The task is to find, among 15 crystals that contain lithium, a crystal with a lattice thermal conductivity at 300 K of 3.41 W/(m K), give or take 0.80 W/(m K). We compute the candidates one by one with PET-MAD-S 1.6 in UPET 0.3.1.

For all candidates, the mean atomic mass is known in advance:

| candidate | structure | mean atomic mass (u) |
|---|---|---|
| Li2Se | antifluorite | 31 |
| Li8PtO6 | R-3 | 23 |
| LiZnP | half-Heusler | 34 |
| Li2HfN2 | P-3m1 | 44 |
| LiAlO2 | P4_12_12 | 16 |
| Li2O | antifluorite | 10 |
| BaLiBi | P-6m2 | 118 |
| BaLiAs | P-6m2 | 73 |
| Li2S | antifluorite | 15 |
| LiCoO2 | R-3m | 24 |
| LiZnN | half-Heusler | 29 |
| LiZnSb | half-Heusler | 65 |
| LiGeBO4 | I-4 | 22 |
| Li2SnN2 | P-3m1 | 32 |
| LiZnAs | half-Heusler | 49 |

Earlier results show a trend for crystals that contain lithium. A higher mean atomic mass usually comes with a lower lattice thermal conductivity at 300 K. We choose candidates with this in mind.

For Li2SnN2, the first candidate, the lattice thermal conductivity at 300 K is 12.31 W/(m K). Above target. LiZnSb has a higher mean atomic mass, 65 u, and gives 5.53 W/(m K). Fitting a straight line to the last two results points to about 75 u in mean atomic mass. Among those left, BaLiAs is nearest with 73 u. Its result is 3.51 W/(m K). This is the crystal we wanted. We stop here.